### BaAg2O2 (I4_1/amd): share of Ag replaced by Cu required for a target lattice parameter c

Calculations with PBEsol in Quantum ESPRESSO serve to find the share of Ag replaced by Cu at which the lattice parameter c of BaAg2O2 (I4_1/amd) equals 10.181 Å within 0.040 Å. No settings other than 0, 25, 50, 75 and 100 % were accessible to the calculations.

The initial run at 50 % yields 10.372 Å. The value is too high, but one run cannot show the direction. A second run at 75 % gives 10.186 Å. The search thus ends after two runs, the target of 10.181 Å being met within the tolerance.